For HfV4C3 (P6_3/mmc), the mean nearest-neighbour distance depends on the pressure. We look for the setting that gives 2.130 Å, within 0.001 Å, using PBEsol in VASP 6.6.1. Only a fixed set of settings can be run: 0, 2.5, 5 and 7.5 GPa.

A first calculation at 0 GPa gives 2.136 Å. Here the result is too high. Since pressure usually brings the atoms closer together, we can tell where to look rather than guess. The next run uses 2.5 GPa, and it yields 2.130 Å. We are now within the tolerance, and the search is complete.